The task is to find a crystal with an ionisation energy of 5.7 eV, within 0.1 eV, among 12 films with (010) faces. Calculations run one by one with r2SCAN+rVV10 in the unnamed plane-wave code. Structures come from an earlier relaxation with r2SCAN. For each candidate, the band gap is already known from earlier calculations. The values are:

```
candidate	crystal structure	film	band gap (eV)
AlGaO3(010)	Cc	11.2 Å	3.635
LiCoF4(010)	P2_1/c	9.6 Å	0.889
GaIn3P4(010)	Cm	4.1 Å	2.104
SnPb4Te2S3(010)	I4mm	9.3 Å	0.544
Cu2GeSe3(010)	Cc	17.9 Å	0.249
CdPbAsP(010)	Cc	12.9 Å	0.393
PbSO3(010)	P2_1/m	10.6 Å	3.453
ZnCd2Hg3Te3S3(010)	Cm	19.5 Å	0.424
CrIn2TeO8(010)	Cmmm	6.9 Å	0.382
TaVO5(010)	P2_1/m	9.3 Å	1.506
Al2Ga2AsP3(010)	Cm	5.9 Å	0.710
Cd2Hg3Te3Se2(010)	Cm	9.2 Å	1.156
```

Earlier results for films with (010) faces show a trend. Those with a larger band gap mostly have a higher ionisation energy. This guides the choice of the next candidate. First: AlGaO3(010). Result: 7.4 eV. That is too high. Next comes a crystal with a smaller band gap: GaIn3P4(010), at 2.104 eV. It gives 5.7 eV. The target was 5.7 eV. This crystal meets it. No further candidates are needed.